**Which of the films with (001) faces that contain bromine reaches a given electron affinity**

The question here is which of 12 films with (001) faces that contain bromine reaches an electron affinity of 2.37 eV, within 0.10 eV. Candidates are calculated one after the other with PBEsol, using Quantum ESPRESSO. The table below lists the band gap of each candidate, taken from earlier calculations.

```
candidate         crystal structure                     film  band gap (eV)
LiBr(001)                 rock salt                   16.2 Å            4.9
RbAg2Br3(001)                     –  10 Å, Ag at the surface            1.3
RbK2Br3(001)                      –   10 Å, K at the surface            4.2
Rb2CaH3Br(001)                    –  15 Å, Br at the surface            3.4
RbBr(001)                         –  10 Å, Rb at the surface            4.3
NaBrO3(001)                   P2_13                   10.0 Å            4.3
NaBr(001)                 rock salt                   14.8 Å            4.2
Na5Br2Cl3(001)                 C2/m                   12.8 Å            4.5
NaAsBrF5(001)                     –   8 Å, Br at the surface            2.9
CaBr2(001)                     Pnnm                   10.8 Å            4.4
Cs2RbBr3(001)                     –  10 Å, Cs at the surface            4.3
Sr10Br2N5F3(001)                  –  13 Å, Br at the surface            1.1
```

Within films with (001) faces that contain bromine, previous results show an opposite trend between the two properties: as the band gap increases, the electron affinity mostly decreases. The next candidate is chosen with this in mind.

The first candidate is RbK2Br3(001), and its electron affinity comes out as 1.82 eV. That is below the target. The next candidate therefore has a smaller band gap: Rb2CaH3Br(001), at 3.4 eV, which gives 2.41 eV. It matches the target of 2.37 eV, so the search ends here.